The aim was to find, among 12 crystals that contain gold, a crystal whose Debye temperature equals 277.05 K to within 6.00 K. Each candidate was calculated in turn using PBEsol in VASP.

The following table gives the known mean atomic mass of each candidate.

```
candidate     structure  mean atomic mass (u)
MnAu3        Cu3Au type                   161
SrAuO2           P4/mmm                    79
ScAuSn     half-Heusler                   120
CsAuO            I4/mmm                   115
GdAuSn     half-Heusler                   158
AuPt            WC type                   196
InAuO2         P6_3/mmc                    86
Ca2AuP          Heusler                    77
LuAu2            I4/mmm                   190
InAuS2             R-3m                    94
CsAu3O2           P-3m1                   126
SrAu2Si2         I4/mmm                   108
```

For crystals that contain gold, previous calculations indicate that those with a higher mean atomic mass mostly have a lower Debye temperature, and the next candidate was chosen on this basis.

The first candidate, GdAuSn, gave a Debye temperature of 225.08 K. To raise the value, a candidate with a lower mean atomic mass was selected. CsAu3O2, with 126 u, gave 79.71 K. Contrary to the rule of thumb, the value for CsAu3O2 lies further from the target, so the mean atomic mass is not all that matters. The search was continued. With the result below the target, the search moved to Ca2AuP, whose mean atomic mass is lower at 77 u, and obtained 291.08 K. Linear estimation from the two most recent results points to a mean atomic mass of about 80 u. Among the remaining crystals, SrAuO2, with 79 u, is closest and gave 319.26 K. Against expectation, SrAuO2 took the value further from the target. The mean atomic mass therefore does not determine the outcome on its own, and the search proceeded. With the result above the target, the search moved to SrAu2Si2, whose mean atomic mass is higher at 108 u, and obtained 274.91 K. This crystal thus satisfies the target of 277.05 K and concludes the search.